Goal: find the strain along [001] under uniaxial stress at which the volume per atom of Si3SnO8 (C2) reaches 14.28 Å³, within 0.01 Å³. Calculations with LDA in VASP answer this. We can run at -0.5, 0, +0.5 and +1 %, nothing in between.

A first calculation at 0 % yields 14.36 Å³.

Next run: −0.5 %, chosen because the value is too high and stretching a crystal usually gives it more volume. It gives 14.29 Å³. Close enough to 14.28 Å³, and the search stops here.